We searched for the biaxial strain in the (110) plane that gave TiN (rock salt) a Fermi velocity of 6.833 ×10⁵ m/s, within 0.009 ×10⁵ m/s. The calculations used PBE in VASP. We could run the calculations at -0.5, 0, +0.5 and +1 % and at no other settings.

At 0 %, the first run gave 6.909 ×10⁵ m/s.

That was too high. One run did not show which way to go, so we tried -0.5 %. It gave 6.947 ×10⁵ m/s.

Fitting a straight line to the last two points gave about +1.00 %. At +1 %, the nearest available setting, the value was 6.765 ×10⁵ m/s.

We drew a straight line through the last two results. It hit the target near +0.44 %. We ran the closest setting, +0.5 %, and got 6.836 ×10⁵ m/s.

This lay within the tolerance of the target, so we stopped.